At which biaxial strain in the (001) plane does the mean nearest-neighbour distance of ZrAlB4 (Pmmm) come to 1.983 Å, within 0.001 Å? Calculations with PBE in VASP answer this. Runs are available only at the following settings: -1, 0, +1 and +2 %.

The first run, at 0 %, gives 1.990 Å.

Going to −1 % is the natural next step, because the value is too high and stretching a crystal usually moves its atoms apart. The run at −1 % gives 1.983 Å.

The result lies within the tolerance, and the search is finished.